The target is a mean nearest-neighbour distance of 2.133 Å for Zr2HfPb3O9 (P3m1), within 0.001 Å. The setting to vary is the biaxial strain in the (0001) plane. Each run uses SevenNet-l3i5 in SevenNet. The available settings are -1.5, 0, +1.5 and +3 %. No others can be used.

A run at 0 % comes first. It returns 2.131 Å.

The value so far is too low. We know that stretching a crystal usually moves its atoms apart. The next setting is therefore +1.5 %. It gives 2.138 Å. The target 2.133 Å lies between the results for 0 % and +1.5 %. No setting exists between these two. Neither result is within the tolerance. The best available is 0 %, giving 2.131 Å. A line through both results meets the target at roughly +0.4 %.